The question is this. At which biaxial strain in the (0001) plane does the volume per atom of Ru (hcp) reach 13.713 Å³, within 0.040 Å³? We answer it with calculations using PBE in Quantum ESPRESSO 7.5. Only a fixed set of settings can be run: -1, 0, +1 and +2 %.

The first run, at 0 %, gives 13.787 Å³. Here the result is too high. Since stretching a crystal usually gives it more volume, we can tell where to look rather than guess. The next run uses −1 %, and it yields 13.585 Å³. No setting gives a result within the tolerance. The target, 13.713 Å³, lies between the results for the neighbours −1 % and 0 %. The closer of these is 0 %, at 13.787 Å³. If we interpolate linearly, the target would be reached at about −0.4 %.